Identifying a crystal with a given effective electron mass among crystals that contain aluminium

We sought to identify which of 12 crystals that contain aluminium has an effective electron mass of 0.06 mₑ, to within 0.01 mₑ, by calculating the effective electron mass of one candidate at a time with PBE in GPAW 26.7.0.

Prior calculations have established the band gap of all the candidates, and we summarise them as follows.

```
candidate    structure  band gap (eV)
Al3SbAs2          Imm2           1.14
Al2GaSbAs2          Cm           0.69
AlIn3P4           Amm2           0.93
AlIn2P3           P3m1           1.07
Cs2AlAgBr6       Fm-3m           1.18
AlGa3H12          R-3m           0.76
Al4Sb3As         P-43m           0.74
AlGa7As8            Cm           0.31
Al3Ga3SbAs5         Cm           0.40
Al2BAsP2         I-4m2           0.72
ScAlBi2O6           R3           2.95
Al3In2P5           R3m           1.38
```

In previous work on crystals that contain aluminium, crystals with a larger band gap were found for the most part to have a larger effective electron mass. This observation informed the order in which candidates were examined.

We began with AlGa3H12, for which the effective electron mass was calculated to be 0.32 mₑ. Since the value was too high, AlGa7As8 was calculated next, its band gap of 0.31 eV being smaller. The result was 0.02 mₑ. Linear estimation from the two most recent results points to a band gap of about 0.37 eV. Among the remaining crystals, Al3Ga3SbAs5, with 0.40 eV, is closest and gave 0.05 mₑ. The target is met by Al3Ga3SbAs5, with a value of 0.05 mₑ, after three runs.